The task is to find the biaxial strain in the (110) plane at which Sr2ZrHfO6 (I4/m) has a mean nearest-neighbour distance of 2.167 Å, within 0.004 Å. I use PBEsol in Quantum ESPRESSO for the calculations. For this exercise, runs are possible at -3, -1.5, 0, +1.5 and +3 % only.

My first run, at 0 %, gives 2.175 Å.

The current result is too high. I use the fact that stretching a crystal usually moves its atoms apart to choose the side, and run −1.5 %. The result is 2.154 Å.

No setting reaches the target within the tolerance. The neighbouring settings −1.5 % and 0 % give results on either side of 2.167 Å, but neither is close enough. The closest is 0 %, with 2.175 Å. A straight line between the two results reaches 2.167 Å at about −0.6 %.